Searching crystals that contain indium for a given band gap

The question addressed here is which of 14 crystals that contain indium reaches a band gap of 1.139 eV, allowing a deviation of 0.080 eV. Candidates were calculated singly with WC in SIESTA. The geometries were taken from an earlier relaxation performed with PBEsol. The mean atomic mass is available for all candidates and is tabulated here.

```
candidate,structure,mean atomic mass (u)
ScIn2Cu3O6,C2/m,47
YAlInN3,P3m1,45
YAl2InO6,R32,35
AlIn5P6,P-4m2,66
AlGaInN3,Cm,42
YInN2,I4_1/amd,58
MgGaInO4,R3m,39
MnInGe,P4/nmm,81
Sc2InN3,P3m1,41
Zr3InCN3,P4/mmm,55
Al3InN4,P3m1,31
LaIn2AsO6,P-3m1,54
YSc3InN5,R3m,41
Ba2In2O5,Ima2,65
```

The selection is guided by earlier results for crystals that contain indium: in these, a higher mean atomic mass mostly goes with a smaller band gap.

1. The value obtained for Sc2InN3, the starting candidate, is 1.773 eV.
2. The value lies above the target. LaIn2AsO6, whose mean atomic mass is higher at 54 u, is therefore calculated next and gives 1.117 eV.

This is the crystal that was looked for, and the search concludes after two runs.